In this example we have 11 crystals with the fluorite structure and want to find one whose maximum zone-centre phonon frequency without LO shift is 440.08 cm⁻¹, within 20.00 cm⁻¹. The maximum zone-centre phonon frequency without LO shift is calculated for one candidate at a time, using PBEsol in ABINIT. The mean nearest-neighbour distance of each candidate is already known from earlier calculations, and the table below lists it.

```
candidate	mean nearest-neighbour distance (Å)
CoSi2	2.3000
ZrO2	2.1919
MgF2	2.1403
PbF2	2.5552
HfO2	2.1747
RhSn2	2.7402
NbH2	1.9565
ZnIn2	2.8172
BaF2	2.6732
PdSn2	2.7928
CaF2	2.3468
```

We can let earlier results guide the search. Among crystals with the fluorite structure, those with a larger mean nearest-neighbour distance have mostly shown a lower maximum zone-centre phonon frequency without LO shift.

For HfO2, the first candidate, the result is 587.08 cm⁻¹.

The result is too high. Following our rule, we turn to CoSi2, which has a larger mean nearest-neighbour distance of 2.3000 Å, and obtain 344.03 cm⁻¹.

Estimate by straight line: mean nearest-neighbour distance ≈ 2.2505 Å. Next ZrO2 (2.1919 Å): 567.40 cm⁻¹.

At this point the search has come to an end without a match. Judging from the results so far and the rule that guided the search, the crystal we are looking for should have a mean nearest-neighbour distance between 2.1919 Å and 2.3000 Å. However, none of the candidates we have not yet tried falls in that range, so there is nothing left to test. The closest result we obtained was that of CoSi2, at 344.03 cm⁻¹, after three runs in total.